To find which of 9 crystals of space group P-43m has a volume per atom of 10.40 Å³ within 0.70 Å³, calculations with GFN1-xTB in tblite were carried out candidate by candidate. For all candidates, the mean atomic mass is known in advance, as listed below.

| candidate | mean atomic mass (u) |
|---|---|
| LiAg3Cl4 | 59 |
| CuAg3Br4 | 88 |
| Al3GaP4 | 34 |
| Al3InP4 | 40 |
| GeC7 | 20 |
| Al3SbAs4 | 63 |
| InB3N4 | 25 |
| B4P3N | 19 |
| B4As3P | 37 |

The selection was guided by earlier results for crystals of space group P-43m, in which a higher mean atomic mass is mostly accompanied by a larger volume per atom.

The calculation for CuAg3Br4, taken first, gave 29.64 Å³. A crystal with a lower mean atomic mass was needed after this high value, and Al3GaP4, at 34 u, was calculated, giving 21.66 Å³. The target having been exceeded, B4P3N was chosen for its lower mean atomic mass of 19 u. Its calculation gave 10.34 Å³. The search was accordingly concluded, this crystal being the one that was looked for.